### Searching crystals that contain calcium for a given formation energy

There are 12 crystals that contain calcium to choose from, and the goal is a formation energy of -0.8486 eV/atom within 0.0800 eV/atom. Candidates are calculated in turn with PBE in VASP. Earlier calculations already provide the mean nearest-neighbour distance of all candidates:

| candidate | structure | mean nearest-neighbour distance (Å) |
|---|---|---|
| CaLa2Zr | P-3m1 | 3.4399 |
| CaCuSe2 | P4/mmm | 2.6116 |
| CaSc2Sn2 | P4mm | 2.9257 |
| Ca2LiOsO6 | Fm-3m | 2.0680 |
| CaSn | Cmcm | 3.1114 |
| CaZn2Si2 | Imm2 | 2.6058 |
| CaZn3O4 | P-43m | 2.0454 |
| CaCdAg4I2N2 | I4/mmm | 2.5157 |
| BaCaZrTiO6 | F-43m | 2.1680 |
| CaZn5O6 | Cm | 2.0154 |
| CaFeCoP2 | I-4m2 | 2.3726 |
| Ca2Au3Sb3O8 | R32 | 2.2327 |

Earlier results for crystals that contain calcium show that those with a larger mean nearest-neighbour distance mostly have a higher formation energy. That guides the choice of the next candidate.

1. I started with CaSn and got a formation energy of -0.6497 eV/atom.
2. The result is above the target, so I moved to a crystal with a smaller mean nearest-neighbour distance, namely CaSc2Sn2 at 2.9257 Å. It gives -0.2730 eV/atom.
3. The value for CaSc2Sn2 went away from the target despite its mean nearest-neighbour distance, so that property alone does not settle it. The search goes on from here. To bring the value down, the next candidate has a smaller mean nearest-neighbour distance: CaCuSe2 (2.6116 Å). The result is -0.8995 eV/atom.

With this result inside the tolerance, the search is complete after three runs.